**Nitrogen-doped crystals: crystal with a given maximum gap near the Fermi level**

Question: which of the 13 nitrogen-doped crystals has a maximum gap near the Fermi level of 0.637 eV, within 0.100 eV? The maximum gap near the Fermi level is calculated with PBEsol in the unnamed code, one candidate at a time.

The change in volume per atom of each candidate is known from earlier calculations:

| candidate | crystal structure | defect | change in volume (%) |
|---|---|---|---|
| MgZnO2 | R-3m | N-doped, −1.5% biaxial strain in the (0001) plane, cell of 52 atoms | 0.239 |
| Zn6TeSe3S2 | P2 | N-doped, cell of 24 atoms | -5.428 |
| YPO4 | I4_1/amd | N-doped, cell of 36 atoms | 0.629 |
| SiGeO4 | P2_1 | N-doped, cell of 24 atoms | 0.610 |
| Ba3SrTa2O9 | P6_3/m | N-doped, cell of 30 atoms | 0.329 |
| SrCu2S2 | I4/mmm | N-doped, cell of 25 atoms | -2.160 |
| CdGeP2 | I-42d | N-doped, cell of 32 atoms | -3.154 |
| MgZn3O4 | Cm | N-doped, −2.4% biaxial strain in the (11-20) plane, cell of 32 atoms | 0.586 |
| SrS | rock salt | N-doped, cell of 54 atoms | -1.062 |
| LuScSi2O7 | C2 | N-doped, cell of 33 atoms | 0.539 |
| ZnO | P4_2/mnm | N-doped, +3% biaxial strain in the (001) plane, cell of 32 atoms | -0.478 |
| AlGaO3 | Cc | N-doped, cell of 40 atoms | 0.864 |
| ZrTiPb2O6 | Pmm2 | N-doped, cell of 40 atoms | 0.215 |

Trend for nitrogen-doped crystals from earlier results: larger change in volume per atom, mostly larger maximum gap near the Fermi level. The candidates are chosen accordingly.

The first candidate is N-doped Ba3SrTa2O9. Its maximum gap near the Fermi level: 2.663 eV.

Since the last result is too high, the next candidate has a smaller change in volume per atom: N-doped SrCu2S2, at -2.160 %, giving 0.615 eV.

The target is 0.637 eV, and this crystal meets it. Total: two runs.